# Finding the pressure that gives InCd2Ag4Pd (R-3m) the wanted mean nearest-neighbour distance

Using PBE in VASP, I search for the pressure at which the mean nearest-neighbour distance of InCd2Ag4Pd (R-3m) equals 2.8516 Å, within 0.0020 Å. The settings at which I am able to carry out runs are 0, 1.5, 3, 4.5 and 6 GPa.

I begin at 6 GPa, which gives 2.8034 Å. My result is too low at this point. Since pressure usually brings the atoms closer together, the next setting should be 3 GPa. It gives 2.8255 Å. Fitting a straight line through the two latest runs, I estimate -0.5 GPa. At 0 GPa, the closest setting available, the value is 2.8506 Å. With 2.8506 Å at 0 GPa, the target of 2.8516 Å is met after three runs.